The search covered 12 crystals of space group Cm, and the aim was a minimum direct gap of 0.42 eV, within 0.06 eV. The minimum direct gap was obtained for each candidate in turn with PBE+D3(BJ) in Quantum ESPRESSO 7.5. For every candidate, the mean atomic mass had been known beforehand. The values are given below.

| candidate | mean atomic mass (u) |
|---|---|
| AlB5P3N3 | 18.0 |
| LiAlBr2Cl2 | 44.1 |
| As4Se3S3 | 63.3 |
| Br2Cl3F3 | 40.4 |
| GaIn3Se3S | 85.4 |
| Bi2Sb2Te3Se3 | 128.1 |
| GaB3AsN3 | 27.4 |
| In3Se2S | 89.1 |
| GaB5P2N4 | 20.1 |
| Sn5Se7S3 | 82.8 |
| GaIn3S4 | 67.8 |
| Bi2Sb2Se3S3 | 99.5 |

Among crystals of space group Cm, a higher mean atomic mass had mostly gone with a smaller minimum direct gap in earlier results. The choice of candidates followed this trend.

The first candidate was GaIn3Se3S, whose minimum direct gap came out at 0.50 eV. The value lay above the target. The next candidate therefore had a higher mean atomic mass: In3Se2S, with 89.1 u, which gave 0.45 eV. It was thus the crystal that had been looked for, with a result matching the target of 0.42 eV.